This entry seeks the pressure at which HfNiSi (half-Heusler) has a density of 9.224 g/cm³. A deviation of 0.040 g/cm³ is accepted. The runs use PBE in Quantum ESPRESSO. Runs are available only at the following settings: 0, 4, 8 and 16 GPa.

At 0 GPa the result is 9.010 g/cm³. The value so far is too low. It is known that pressure raises the density. The next setting is chosen on the side this points to. That setting is 4 GPa. It gives 9.248 g/cm³. This is close enough to the target. No further runs are needed. A value of exactly 9.224 g/cm³ is expected near 3.60 GPa, by interpolation between the runs.